Which share of Se replaced by Te gives GeSnSe4 (single layer) the wanted density of states near the Fermi level

I want to know at which share of Se replaced by Te the density of states near the Fermi level of GeSnSe4 (single layer) reaches 0.42 states/eV per atom, within 0.02 states/eV per atom. I answer this with PBEsol calculations in VASP. The available runs cover 25, 50, 75 and 100 % and nothing in between.

The run at 100 % comes out at 0.65 states/eV per atom. My first run used a setting at one end of the available range, and the value came out too high. That left only the settings on one side. I ran 75 % next, and it gave 0.58 states/eV per atom. Drawing a straight line through the last two results puts the target at about 18 %. At 25 %, the nearest setting I can use, the result is 0.33 states/eV per atom. A linear estimate gives about 43 %. The nearest available setting is 50 %, and there the value is 0.42 states/eV per atom. This result meets the target within the tolerance, and four runs were enough.

The table below gives every run, in the order in which I ran them.

```
share replaced (%)	DOS within 0.4 eV of the Fermi level (states/eV per atom)
100	0.65
75	0.58
25	0.33
50	0.42
```